# Tuning the minimum direct gap of Al2InAs2P (Imm2) by biaxial strain in the (010) plane

At which biaxial strain in the (010) plane does the minimum direct gap of Al2InAs2P (Imm2) reach 1.30 eV, within 0.02 eV? PBE calculations in VASP answer this. The available settings are -2.4, -1.2, 0, +1.2 and +2.4 %, and no others.

A first calculation at -2.4 % yields 1.35 eV.

Since the first run, at an extreme setting, came out too high, the search can only move in one direction. 0 % is next and yields 1.30 eV.

The result is close enough to 1.30 eV, and the search ends here.